The share of Sb replaced by Bi at which the volume per atom of Cs5Sr2Sb3 (I4/mmm) reaches 49.310 Å³ within 0.100 Å³ is sought. It is determined by PET-OMat-S+D3(BJ) calculations with UPET 0.3.1. Calculations can be carried out only at 0, 33.3, 66.7 and 100 %.

The calculation at 0 % yields 47.773 Å³. The opening run at the outermost setting gave too low a value. The search was accordingly continued on the only side left, with 33.3 %, for which 48.569 Å³ was obtained. From a straight line through the last two results, the target is expected at about 64 %. The run at 66.7 %, the nearest possible, gives 49.355 Å³. This result lies within the tolerance of the target value, so no further runs were made.

The table below gives every run described above, in the sequence in which the runs were carried out.

| share replaced (%) | volume per atom (Å³) |
|---|---|
| 0 | 47.773 |
| 33.3 | 48.569 |
| 66.7 | 49.355 |